Target: a change in volume per atom of 3.089 %, within 0.100 %, among 10 chlorine-doped crystals. Each candidate is calculated separately with MACE-MPA-0 in MACE. The candidates and their distance to the site's neighbours, taken from earlier calculations:

<table>
<tr><th>candidate</th><th>crystal structure</th><th>defect</th><th>mean distance to neighbours (Å)</th></tr>
<tr><td>Hf3AlN</td><td>Cmcm</td><td>Cl-doped, cell of 30 atoms</td><td>2.479</td></tr>
<tr><td>GeSnO4</td><td>Cmmm</td><td>Cl-doped, cell of 24 atoms</td><td>2.413</td></tr>
<tr><td>ZrSeS</td><td>Imma</td><td>Cl-doped, cell of 24 atoms</td><td>2.770</td></tr>
<tr><td>LiScS2</td><td>R-3m</td><td>Cl-doped, cell of 28 atoms</td><td>2.781</td></tr>
<tr><td>Ta2O5</td><td>Cmmm</td><td>Cl-doped, cell of 28 atoms</td><td>2.458</td></tr>
<tr><td>MnCd2S3</td><td>P3m1</td><td>Cl-doped, cell of 24 atoms</td><td>2.733</td></tr>
<tr><td>Sn2TeS3</td><td>R-3m</td><td>Cl-doped, cell of 24 atoms</td><td>2.854</td></tr>
<tr><td>AlAgTe2</td><td>I-42d</td><td>Cl-doped, cell of 32 atoms</td><td>3.158</td></tr>
<tr><td>NiS2</td><td>Pa-3</td><td>Cl-doped, cell of 24 atoms</td><td>2.498</td></tr>
<tr><td>Pd2Te2SeS</td><td>Pm</td><td>Cl-doped, cell of 24 atoms</td><td>2.663</td></tr>
</table>

Earlier results for chlorine-doped crystals show that those with a larger distance to the site's neighbours mostly have a smaller change in volume per atom. This guides the choice of candidates. Run 1: Cl-doped Pd2Te2SeS, change in volume per atom 0.194 %. This is too low, so a crystal with a smaller distance to the site's neighbours is next: Cl-doped GeSnO4, with a distance to the site's neighbours of 2.413 Å. It gives 6.395 %. The straight line through the two latest results reaches the target near a distance to the site's neighbours of 2.546 Å. The nearest candidate left is Cl-doped NiS2, at 2.498 Å, which gives 0.656 %. Linear estimate from the last two points: target at a distance to the site's neighbours of about 2.462 Å. Closest remaining candidate: Cl-doped Ta2O5, at 2.458 Å. Result: 3.076 %. With a deviation from 3.089 % inside the tolerance, this crystal is the one sought.